Target band gap of MgZnO2 (R-3m) reached through the strain along [0001] under uniaxial stress

The aim is a band gap of 2.46 eV for MgZnO2 (R-3m), within 0.01 eV. The strain along [0001] under uniaxial stress required is searched for with PBE in Quantum ESPRESSO. Calculations are available for -1.2, 0, +1.2 and +2.4 % only.

A first run at 0 % gives 2.44 eV. This is too low, and the direction of the required change is not known from one run, so a second run is made at +2.4 %. It gives 2.29 eV. The last step went the wrong way, so -1.2 %, on the other side, is tried next. It gives 2.50 eV. Neither -1.2 % nor 0 %, adjacent among the available settings, gives a result within the tolerance, although the target of 2.46 eV lies between them. The closest result, 2.44 eV, is obtained for 0 %. The target would be reached at about -0.4 % on a linear estimate.